Tuning the lattice parameter b of ZrSnS4 (single layer) by adjusting the share of S replaced by Se

Our target is a lattice parameter b of 6.6320 Å for ZrSnS4 (single layer), within 0.0100 Å, and the setting to vary is the share of S replaced by Se. Each run is a PET-MAD-S 1.6 calculation in UPET. The choice is limited, as the calculations can be carried out only at 0, 12.5, 62.5, 75 and 100 %.

At 0 %, the starting point, the result is 6.4071 Å.
The search began at an extreme setting, and the result came out too low. That leaves settings on one side only. Trying 12.5 % next gives 6.4474 Å.
On a straight line through the last two points, the target falls at about 70 %. The closest setting we can use is 75 %, and it yields 6.6281 Å.
That lies within the tolerance, and no further runs are needed.